At which share of Ge replaced by Sn does the lattice parameter a of Ge (diamond) come to 6.07 Å, within 0.02 Å? This is answered by PET-OMAD-S calculations carried out in UPET 0.3.1. Only 0, 37.5, 50, 87.5 and 100 % are supported as settings for new runs.

Starting at 50 %, the result is 6.11 Å. The value is too high. To find which way to go, a run at 100 % is made, giving 6.53 Å. The last step went the wrong way, so 37.5 %, on the other side, is tried next. It gives 6.01 Å. The search ends without a match. The results for 37.5 % and 50 %, which are adjacent settings, bracket 6.07 Å, yet both fall outside the tolerance. 50 % comes closest, at 6.11 Å. Linear interpolation places the target at roughly 45 %.